The question is at which pressure the mean nearest-neighbour distance of Ba2TiSnO6 (Fm-3m) reaches 2.1442 Å, within 0.0020 Å. Calculations with r2SCAN+rVV10 in VASP are used to answer it. No settings other than 0, 3, 6 and 9 GPa could be computed in this series.

A first calculation was made at 0 GPa. It gave 2.1665 Å.
The present result is too high, and because pressure usually brings the atoms closer together, the appropriate side of the range is clear. The next run, at 3 GPa, returned 2.1547 Å.
A linear estimate from the last two results places the target near 5.7 GPa. The run at 6 GPa, the closest setting available, gave 2.1438 Å.
This result falls within the accepted tolerance around the target of 2.1442 Å. No further setting was tested.